# Ag2I3 (R-3c): setting the density of states near the Fermi level by means of pressure

The aim is to find the pressure at which the density of states near the Fermi level of Ag2I3 (R-3c) reaches 0.92 states/eV per atom, within 0.01 states/eV per atom. This is determined by calculations with RPBE+D3 in VASP. The geometries were taken from an earlier relaxation carried out with r2SCAN. The set of admissible settings is restricted to 0, 1.5, 3 and 4.5 GPa.

At 1.5 GPa, the starting point, the calculation returns 1.02 states/eV per atom.

Being above the target, this result calls for a second run to show the direction of change. At 4.5 GPa, the value is 0.92 states/eV per atom.

As this lies within the tolerance, the search terminates here.